The question was at which pressure the density of InP (wurtzite) reaches 4.768 g/cm³, to within 0.007 g/cm³. I've tried to answer it with PBEsol calculations in SIESTA. Bear in mind that the only settings available for runs are 0, 0.5, 1 and 1.5 GPa.

A first calculation at 0 GPa came out at 4.680 g/cm³. So far the value had come out too low. As pressure raises the density, the sensible next step was 0.5 GPa, and that run gave 4.715 g/cm³. That was the right direction but not far enough. Continuing to 1 GPa gave 4.750 g/cm³. The change was in the right direction, only too small. The next run, further on at 1.5 GPa, gave 4.784 g/cm³. So the search ends without a match. The target, 4.768 g/cm³, falls between the results for the neighbouring settings 1 GPa and 1.5 GPa, and neither is within the tolerance. The closest result is 4.784 g/cm³, for 1.5 GPa. On a straight line between the two, the target would be met at about 1.26 GPa.